**Progress report: thickness of a film with (11-20) faces and the minimum direct gap of Zn3HgS4 (P3m1)**

My target is a minimum direct gap of 2.640 eV for Zn3HgS4 (P3m1), with a tolerance of 0.040 eV. I vary the thickness of a film with (11-20) faces and calculate each setting with HSE06 in the unnamed code. I have set up calculations at 3.9, 5.8, 7.7 and 9.6 Å only. Settings between these values are not possible.

At 5.8 Å I get 3.086 eV. This is too high. One run does not tell me which direction to go, so I made a second run at 7.7 Å, which gives 2.882 eV. The result is still short of the target, so I went further, to 9.6 Å. The result there is 2.649 eV. That is close enough to the target of 2.640 eV, and the search ends here.

For reference, here are the runs from this report in the order in which I carried them out.

| thickness (Å) | minimum direct gap (eV) |
|---|---|
| 5.8 | 3.086 |
| 7.7 | 2.882 |
| 9.6 | 2.649 |